## Finding the strain along [001] under uniaxial stress that gives Si3GeO8 (C2/m) a set minimum direct gap

VASP 6.6.1 calculations with HSE06 guide the search. The target is a minimum direct gap of 5.78 eV for Si3GeO8 (C2/m), within 0.01 eV. We vary the strain along [001] under uniaxial stress. PBEsol provides the relaxed structures. The calculations here start from them. We can run the calculation only at -1, 0, +1 and +2 %.

The first run, at 0 %, gives 5.81 eV. Too high. To find the direction we need a second point. At +1 % the result is 5.78 eV. This is close enough. We end the search here.